Finding the pressure that gives TiNbGe2 (Cmmm) the wanted density

To find out at which pressure the density of TiNbGe2 (Cmmm) equals 7.39 g/cm³ within 0.02 g/cm³, a series of MACE-MPA-0 runs was made in MACE 0.3.16. Runs exist for 0, 2.5, 5, 7.5 and 10 GPa and for no other settings.

A first calculation at 0 GPa comes out at 7.17 g/cm³. The value so far is too low. Since pressure raises the density, the next setting to try is 2.5 GPa, which gives 7.29 g/cm³. Drawing a straight line through the last two results puts the target near 4.6 GPa. The nearest setting we can use is 5 GPa, with a result of 7.40 g/cm³. This lands within the tolerance around the target of 7.39 g/cm³, so no further runs are needed.